At which share of Cs replaced by Rb does the volume per atom of CsPbBr3 (cubic perovskite) reach 40.40 Å³? We allow a tolerance of 0.01 Å³ and find the answer with PET-OMAD-S calculations in UPET. Only the following settings are open to us for calculations: 0, 25, 50, 75 and 100 %. Any answer must come from one of these.

Our first calculation is at 0 %, and the result is 40.51 Å³. A value that is too high at an extreme setting narrows the search a good deal: only the settings on one side are left. Following this, we move on to 25 %. The calculation gives 40.45 Å³.

The last two runs define a straight line, and that line reaches the target near 46 %. The closest setting on offer is 50 %. It gives 40.40 Å³. Because this is within the tolerance, the search is finished after three runs.